Goal: find the pressure at which W3MoSe3S5 (Pm) has a density of 8.303 g/cm³ within 0.040 g/cm³, using rev-vdW-DF2 calculations in VASP 6.6.1. At settings other than 0, 2, 4, 6 and 8 GPa, no runs can be done.

A first calculation at 0 GPa returns 7.600 g/cm³. Next is 2 GPa, chosen because pressure raises the density and the value so far is too low. It gives 7.903 g/cm³. By a linear estimate, the target lies at about 4.6 GPa. Running at the nearest setting, 4 GPa, yields 8.130 g/cm³. Drawing a straight line through the last two points puts the target near 5.5 GPa, so 6 GPa comes next and gives 8.320 g/cm³. The target of 8.303 g/cm³ is met within the tolerance, and the search is complete after four runs.